The question is at which pressure the lattice thermal conductivity at 300 K of SiO2 (P3_221) reaches 10 W/(m K), within 1 W/(m K). We answer it with PET-OMat-S calculations in UPET 0.3.1. Only 0, 4, 8 and 12 GPa are possible settings for a run here.

We start at 0 GPa and get 6 W/(m K). The first run used a setting at the end of the range. Its result was too low. Only settings on one side remain. The next run uses 4 GPa. It gives 10 W/(m K). This is close enough to 10 W/(m K), within the tolerance. The search ends after two runs.